### Effect of strain along [100] under uniaxial stress on the Fermi velocity of VNi2 (Immm)

At which strain along [100] under uniaxial stress does the Fermi velocity of VNi2 (Immm) reach 3.39 ×10⁵ m/s, within 0.02 ×10⁵ m/s? Calculations with SCAN in VASP 6.6.1 answer this. Structure relaxation was done with r2SCAN prior to the calculations listed here. Values are available at -2, -1, 0, +1 and +2 %. Other settings have no entries.

We start at -2 %. This gives 3.87 ×10⁵ m/s. The first run used a setting at one end of the range. Its result was too high. Only settings on one side are left. The next run uses 0 % and gives 3.62 ×10⁵ m/s.

Drawing a straight line through the last two results puts the target near +1.8 %. The closest setting we can use is +2 %. The result is 3.38 ×10⁵ m/s. This matches the target of 3.39 ×10⁵ m/s within the tolerance. The search stops after three runs.